Calculations with PBEsol in the unnamed plane-wave code are used to identify which of 10 crystals of space group Fd-3m that contain oxygen has a band gap of 1.678 eV, to within 0.080 eV. They are done one candidate at a time. The volume per atom of each candidate is known from earlier calculations and is listed in the following table.

\begin{tabular}{lr}
\hline
candidate & volume per atom (Å³) \\
\hline
Lu2Sn2O7 & 12.380 \\
Y2Mn2O7 & 10.856 \\
Mn3O4 & 9.857 \\
La2Mn2O7 & 12.037 \\
Sc2Zr2O7 & 11.872 \\
Y2Zr2O7 & 12.896 \\
Lu2Zr2O7 & 12.591 \\
La2Ti2O7 & 12.656 \\
Sn2Bi2O7 & 13.619 \\
SnO2 & 28.785 \\
\hline
\end{tabular}

Earlier results for crystals of space group Fd-3m that contain oxygen show that those with a larger volume per atom mostly have a larger band gap. This guides the choice of the next candidate.

We begin with La2Ti2O7, which gives 2.896 eV. The result exceeds the target. The next candidate therefore has a smaller volume per atom: Mn3O4 (9.857 Å³), which gives 0.000 eV. A straight line through the last two results puts the target at a volume per atom of about 11.479 Å³. Of the remaining candidates, Sc2Zr2O7 comes nearest (11.872 Å³), and it gives 1.720 eV. The search ends with Sc2Zr2O7: its value of 1.720 eV meets the target, after three runs in total.